The density of TiGeO4 (F-43m) depends on the pressure, and the task is to find the setting at which it equals 2.257 g/cm³ within 0.006 g/cm³. All calculations use PBEsol in GPAW 26.7.0. For this question, the available settings are 0, 1.5, 3, 4.5 and 6 GPa. Runs at any setting in between cannot be made.

At 4.5 GPa, the first run gives a value of 2.313 g/cm³. Pressure raises the density, as is known from physics. With the current value too high, this fixes the side on which the next setting lies, and 1.5 GPa was therefore run. Its result was 2.255 g/cm³.

This is within the tolerance, and the search ends here after two runs. An interpolation between the calculated points suggests that the value of 2.257 g/cm³ itself corresponds to about 1.60 GPa.